The question is this. At what pressure does the change in volume per atom of AlGaCO (P3m1) reach −6.21 %, within 0.40 %? We answer it with PBEsol calculations in VASP 6.6.1. Bear in mind that the runs are limited to 5, 10, 15 and 20 GPa.

Run one, at 15 GPa, returns −8.41 %.
This falls short of the target. One result alone does not show the direction, so the next run is at 20 GPa. It returns −10.60 %.
A straight line through the last two runs reaches the target at about 10.0 GPa. The nearest setting available is 10 GPa. It gives −5.97 %.
This is within the tolerance, so the search ends.